### Locating a prescribed density of states near the Fermi level within a set of films that contain scandium

Among 14 films that contain scandium, the aim is to find one with a density of states near the Fermi level of 1.00 states/eV per atom, within 0.04 states/eV per atom. The density of states near the Fermi level is calculated with PBEsol in Quantum ESPRESSO, one candidate at a time. The table below lists the mean nearest-neighbour distance for each candidate. These values come from earlier calculations.

```
candidate,crystal structure,film,mean nearest-neighbour distance (Å)
MgSc2V2Cd(100),Cmmm,5.7 Å,2.67
ScBS3(100),I-4m2,5.1 Å,2.07
ScNb2N3(11-20),–,"9 Å, Sc at the surface",2.14
Sc2Al(10-10),–,"13 Å, Sc at the surface",2.85
ScVB2(010),P2_1/m,7.6 Å,2.00
ScIrSi3(100),I4mm,6.1 Å,2.42
ScNbC2(11-20),R-3m,4.8 Å,2.16
ScB2(11-20),–,"11 Å, Sc at the surface",1.98
ScCd3(0001),P6_3/mmc,4.8 Å,2.93
ScTaAl2(100),Pmn2_1,7.6 Å,2.73
ScVSi2Ge2(010),Amm2,5.4 Å,2.53
ScCd(110),CsCl type,9.9 Å,3.00
YSc2N3(10-10),P-3m1,11.3 Å,2.13
ScAg(110),CsCl type,9.6 Å,2.83
```

Among films that contain scandium, the mean nearest-neighbour distance and the density of states near the Fermi level mostly rise together, according to earlier results. The search uses this relation. The search starts with ScTaAl2(100), which gives 0.84 states/eV per atom. Too low a value calls for a larger mean nearest-neighbour distance. The candidate Sc2Al(10-10), with 2.85 Å, is calculated next and gives 1.02 states/eV per atom. This crystal meets the target of 1.00 states/eV per atom within the tolerance. Two runs were needed in total.